The task is to locate the share of I replaced by Cl at which Ag5PS4I2 (Amm2) reaches a volume per atom of 21.9 Å³, with a tolerance of 0.1 Å³. Calculations were done with PBEsol in the unnamed code. Runs are available only at 0, 25, 50, 75 and 100 %.

Starting at 0 % yields 23.0 Å³.
Too high at the extreme setting means every candidate left lies on one side of it. The next run uses 25 % and returns 22.2 Å³.
Continuing in the same direction to 50 % yields 21.7 Å³.
Between 25 % and 50 %, which are adjacent settings, the results straddle the target of 21.9 Å³. Neither falls within tolerance, so the search stops with no setting found. 50 % comes closest with 21.7 Å³, and a straight line between the two results gives roughly 40 %.